PBE+D3(BJ) calculations in GPAW locate the biaxial strain in the (0001) plane that gives InSe (P-6m2) a mean nearest-neighbour distance of 2.6707 Å, within 0.0030 Å. The setup permits calculations at -3, -1.5, 0, +1.5 and +3 % and at no other settings.

At -3 %, the first run yields 2.6290 Å.

The current result is too low, and stretching a crystal usually moves its atoms apart. The search therefore tries -1.5 % next and obtains 2.6418 Å.

From the last two runs, a linear estimate gives about +1.9 %. The closest setting is +1.5 %, and it gives 2.6693 Å.

The target is met at +1.5 %, where the value is 2.6693 Å. The search uses three runs.